The goal is a maximum zone-centre phonon frequency without LO shift of 362 cm⁻¹, within 20 cm⁻¹, among 13 crystals that contain aluminium. We calculate candidates one by one with PET-MAD-S 1.6 in UPET. For each candidate, we already know the bulk modulus from previous calculations. The table collects these values.

```
candidate           bulk modulus (GPa)
Al4AsP3 (P-4m2)                     76
AlAs (zinc blende)                  68
Y3Sc2AlN6 (Cm)                     150
Al2InBAs4 (R3m)                     71
YScAl2N4 (R-3m)                    202
GaAlAs2 (P-4m2)                     67
YAlN2 (P4/mmm)                     175
Al2InAsP2 (Imm2)                    71
AlIn3SbAs3 (P3m1)                   55
InAlN2 (R-3m)                      225
AlGa3In2Sb6 (P3m1)                  46
Al3Ag (Cu3Au type)                  95
Al2GaIn2N5 (Cm)                    176
```

For crystals that contain aluminium, earlier results link a higher bulk modulus to a higher maximum zone-centre phonon frequency without LO shift in most cases, and we pick candidates accordingly.

First comes Al2InAsP2, with a result of 414 cm⁻¹. We need a lower result, so we take AlIn3SbAs3, with a lower bulk modulus of 55 GPa. The calculation gives 324 cm⁻¹. Fitting a straight line to the last two results gives about 62 GPa for the bulk modulus. The closest candidate left is GaAlAs2 (67 GPa), which yields 367 cm⁻¹. This crystal meets the target of 362 cm⁻¹, so the search ends after three runs.